Using UPET with PET-MAD-S 1.6, we search for the share of C replaced by B at which ScTaC2 (Pmmn) reaches a lattice parameter a of 3.2019 Å, within 0.0008 Å. Calculations are available only at the following settings: 0, 6.25, 12.5 and 25 %.

The first run, at 6.25 %, gives 3.2058 Å.

The value is too high. Since one run cannot tell us in which direction to move, we try a second setting, 25 %, and obtain 3.2171 Å.

The last step went the wrong way, so the next run is at 0 %, on the other side. It gives 3.2018 Å.

This lies close enough to the target, and we stop here.